### Using pressure to steer Ru (hcp) toward a chosen lattice parameter a

At which pressure does the lattice parameter a of Ru (hcp) reach 2.6973 Å, within 0.0009 Å? We answer this with EAM calculations in LAMMPS 22 Jul 2025. We can only run the calculations at 0, 4, 8, 12 and 16 GPa.

Run one is at 0 GPa. It gives 2.7045 Å.

Our value is too high, and pressure usually shortens the lattice parameters. The search therefore moves to 4 GPa, where we get 2.6968 Å.

That result is close enough to the target of 2.6973 Å, and we stop after two runs.

Interpolation between the runs puts the exact value of 2.6973 Å at roughly 3.74 GPa.